# Volume per atom of Bi2TeI (R-3m) and the biaxial strain in the (0001) plane required for a given value

The task is to find the biaxial strain in the (0001) plane at which Bi2TeI (R-3m) has a volume per atom of 37.37 Å³, to within 0.04 Å³. The answer is sought through PBE+D3(BJ) calculations in CP2K 2026.2. Results can be obtained at -1.5, -0.75, 0, +0.75 and +1.5 % and at no other setting.

The first calculation, at 0 %, yields 36.99 Å³. Given that stretching a crystal usually gives it more volume, a value that is too low points towards +0.75 %. The run at that setting gives 37.20 Å³. Drawing a straight line through the two latest results gives roughly +1.36 %. The run is made at +1.5 %, the nearest available, and returns 37.40 Å³. This falls within the tolerance of the target, so the search ends.